**Matching a desired elastic constant C11 within crystals of space group P-3m1**

This search goes through 11 crystals of space group P-3m1 to find an elastic constant C11 of 177 GPa within 8 GPa. The calculations use MACE-MPA-0 in MACE 0.3.16, one candidate at a time. The table below gives the volume per atom of each candidate. All values come from earlier calculations.

```
candidate    volume per atom (Å³)
ScGa3O6                     11.00
Na3Bi2PS6                   22.71
RbK2Cr2AgO8                 17.57
Zr2SiN3                     10.92
Pt2Ru3                      16.72
ZnCu2SiO4                   10.88
SrZrAl2O6                   12.41
BaAu2SnO4                   19.57
Ir2RuSi6                    15.57
LuInCu2O4                   14.63
HfCdCu2O4                   14.20
```

For crystals of space group P-3m1, earlier results link the volume per atom to the elastic constant C11. Those with a larger volume per atom mostly have a lower elastic constant C11. The search makes use of this trend. The first candidate is LuInCu2O4, with an elastic constant C11 of 166 GPa. This result is too low, so the next candidate should have a smaller volume per atom. It is HfCdCu2O4, with a volume per atom of 14.20 Å³, and gives 179 GPa. This crystal is the one that was sought. Its value matches the target of 177 GPa within the tolerance.